The aim is to identify, among 10 crystals that contain indium, a crystal whose transverse speed of sound is 2.8 km/s to within 0.1 km/s. Candidates are calculated one after another with PET-MAD-S 1.6+D3(BJ) using UPET. The candidates and their known mean atomic mass are as follows.

```
candidate           mean atomic mass (u)
YGaIn2N4 (Cm)                       55.5
Ga7InSb8 (P3m1)                     98.6
Al2Ga2InAs5 (Cm)                    68.3
Y2Sc2InN5 (C2/m)                    45.3
YGa4InN6 (Cm)                       47.2
GaInAsN (P3m1)                      68.4
GaInAs2 (Amm2)                      83.6
In4SeS3 (Pm)                        79.3
Al2GaIn2Sb5 (Imm2)                  96.2
Y2AlGa3In2N8 (Pm)                   47.2
```

The choice of candidate is guided by earlier results for crystals that contain indium: where the mean atomic mass is higher, the transverse speed of sound is mostly lower.

1. The search starts with GaInAs2, which gives 2.4 km/s.
2. Too low, so the search moves to a lower mean atomic mass. GaInAsN, with 68.4 u, gives 2.6 km/s.
3. The straight line through the two most recent results reaches the target at a mean atomic mass of about 53.2 u. YGaIn2N4, whose mean atomic mass of 55.5 u is nearest, yields 2.8 km/s.

The search is complete: YGaIn2N4 reaches 2.8 km/s, within the tolerance.